At which biaxial strain in the (0001) plane does Sb2TeSe2 (R-3m) attain a density of 6.12 g/cm³, within 0.01 g/cm³? r2SCAN+rVV10 calculations in VASP address this. Runs are available at -2, -1, 0, +1 and +2 % and at no intermediate values.

At 0 %, the initial calculation yields 6.07 g/cm³. Because stretching a crystal usually lowers its density, a result that is too low points to -2 % as the next setting. This run gives 6.19 g/cm³. Next comes -1 %, the setting closest to the linear estimate of about -0.8 %. It gives 6.13 g/cm³. This lies within the tolerance of the target, so the search ends after three runs.

For reference, each run is given below in chronological order.

| strain (%) | density (g/cm³) |
|---|---|
| 0 | 6.07 |
| -2 | 6.19 |
| -1 | 6.13 |